**Adjustment of strain along the line at right angles to a shortest lattice vector under uniaxial stress to meet an electron affinity specification for PbIF (single layer)**

This memo reports a search for the strain along the line at right angles to a shortest lattice vector under uniaxial stress at which PbIF (single layer) has an electron affinity of 3.872 eV, to within 0.004 eV. All runs use rMS-RPBEl in VASP 6.6.1. Prior to the calculations, each structure was relaxed with PBEsol. Runs are available only at -1, 0, +1 and +2 %.

At 0 %, the starting point, the result is 3.845 eV. That is too low, and one run does not show which way to go. A second run at +1 % gives 3.873 eV. Result within tolerance: +1 %, giving 3.873 eV. Runs made: two runs. Between the runs, interpolation puts exactly 3.872 eV at about +0.96 %.